For ZnGeN2 (P-6m2), I searched for the pressure that sets its volume per atom to 12.30 Å³, within 0.07 Å³, using PBE+D3(BJ) in Quantum ESPRESSO 7.5. I could only run the calculations at 0, 4, 8 and 12 GPa, so the answer has to come from those settings.

The first calculation, at 0 GPa, comes out at 12.90 Å³. So far the value was too high. It is well established that pressure lowers the volume per atom, so the next setting to try was 8 GPa, and it gave 11.80 Å³. A straight line through the last two runs reaches the target at about 4.4 GPa. The nearest setting available is 4 GPa, and it gives 12.28 Å³. That is close enough to the target of 12.30 Å³, so the search ends after three runs.